Density of Zr3HfO8 (Amm2) versus biaxial strain in the (001) plane: search for a target value

Runs with PBE in VASP determine at which biaxial strain in the (001) plane the density of Zr3HfO8 (Amm2) comes to 7.32 g/cm³, within 0.02 g/cm³. Calculations are available only at -3, -2, -1 and 0 %.

We start at 0 % and obtain 7.00 g/cm³. The current value is too low, and stretching a crystal usually lowers its density. The search therefore moves to -1 %, which yields 7.11 g/cm³. A straight line through the two latest results meets the target near -2.9 %, so -3 % is run next. It gives 7.33 g/cm³. The result is within tolerance, which ends the search after three runs.